This part records a search among 10 crystals of space group Cm for an effective hole mass of 1.695 mₑ, within 0.060 mₑ. Each candidate was calculated on its own with PBEsol in VASP. For reference, this table shows the minimum direct gap of each candidate from earlier calculations.

```
candidate    minimum direct gap (eV)
Ga2InP3                         1.05
AlInS3                          1.80
Ga3In2As3P2                     0.39
Zn4Pb4SeS7                      1.81
BaSr3Si4N8                      2.76
MgGe2SnN4                       1.43
K2BrClO6                        3.78
YAl4InN6                        2.24
AlIn5P6                         0.90
YGa2N3                          1.28
```

Among crystals of space group Cm, the earlier calculations mostly pair a larger minimum direct gap with a larger effective hole mass. I applied this rule only to crystals of space group Cm when choosing the next candidate.

For the first candidate, BaSr3Si4N8, I obtained 0.820 mₑ. Since the result was too low, the next candidate needed a larger minimum direct gap. I chose K2BrClO6, with 3.78 eV, and got 1.701 mₑ. The value is close enough to 1.695 mₑ, so this crystal is the one I wanted, found after two runs.